Locating the pressure at which ZnHgSeS (P3m1) reaches a set density

We want the pressure at which ZnHgSeS (P3m1) has a density of 6.750 g/cm³, to within 0.008 g/cm³. The runs use PET-OMAD-S in UPET 0.3.1. The available settings are 0, 0.5, 1 and 1.5 GPa. There are no runs at any other setting.

At 0 GPa, the result is 6.589 g/cm³. We know that pressure raises the density. With the current value too low, that points to 0.5 GPa, and the run there gives 6.643 g/cm³.

A straight line through the last two runs reaches the target at about 1.49 GPa. The nearest available setting is 1.5 GPa, which gives 6.747 g/cm³. This lies within the tolerance of the target, and the search is done.